Search over strain along [110] under uniaxial stress for a chosen uniaxial stress of CdTe (zinc blende)

Search over strain along [110] under uniaxial stress for CdTe (zinc blende): the uniaxial stress should come to 0.579 GPa within 0.060 GPa. Calculations: PBEsol+D3, SIESTA. Only the settings -1.6, -0.8, +0.8 and +1.6 % are open for runs.

At −0.8 % the calculation gives −0.309 GPa. The last result is too low, and more stretching needs more tensile stress. The next run therefore uses +1.6 % and gives 0.537 GPa. This meets the target within the tolerance, and no further runs are needed.